The question is which strain along [001] under uniaxial stress brings the mean nearest-neighbour distance of Co3Rh (Pmm2) to 2.5052 Å, within 0.0020 Å. It is answered with PBE in VASP 6.6.1. The data set covers -3, -1.5, 0, +1.5 and +3 % and no other settings.

First run: at +3 %, 2.5238 Å.
The last value was too high. It is known that stretching a crystal usually moves its atoms apart. The next run therefore uses +1.5 %, and the result is 2.5233 Å.
The last step went the right way but not far enough. The next run is at 0 %, further on. It gives 2.5157 Å.
Drawing a straight line through the last two results puts the target near -2.1 %. The closest setting we can use is -1.5 %. The result is 2.5053 Å.
The target is met within the tolerance. The search ends after four runs.